At which pressure does the density of ZnSiN2 (Pna2_1) reach 5.401 g/cm³, within 0.020 g/cm³? Calculations with LDA in VASP 6.6.1 answer this. The possible settings are 0, 5, 10, 15 and 20 GPa. Values between them were not calculated.

At 0 GPa, the first result is 5.016 g/cm³. The result so far was too low. Since pressure raises the density, the next run used 5 GPa. It gave 5.125 g/cm³. The last two runs define a straight line. It meets the target at about 17.7 GPa. The next run is at 20 GPa, the nearest setting. The result is 5.414 g/cm³. The value is within the tolerance of the target, so the search stopped.

A full list of the runs follows. The table keeps the order in which they were made.

```
pressure (GPa)  density (g/cm³)
0                         5.016
5                         5.125
20                        5.414
```